## Finding the share of Si replaced by Ge at which Mg2Si (antifluorite) reaches a target mean nearest-neighbour distance

The question is at which share of Si replaced by Ge the mean nearest-neighbour distance of Mg2Si (antifluorite) reaches 2.7204 Å, within 0.0006 Å. This can be answered with calculations using LDA in VASP. The set of settings is fixed at 0, 25, 50, 75 and 100 %, and runs outside that set are not possible.

The first run, at 75 %, gives 2.7220 Å. This is too high. One run does not show which direction to move in, so the second run is at 25 %, giving 2.7165 Å. The linear estimate from the last two runs is about 60 %. The nearest setting I can use is 50 %, and it gives 2.7190 Å. Between the neighbouring settings 50 % and 75 % the result passes through 2.7204 Å, but neither run lands within tolerance, so no setting qualifies. The nearest is 50 %, giving 2.7190 Å. A linear estimate between the two places the target near 62 %.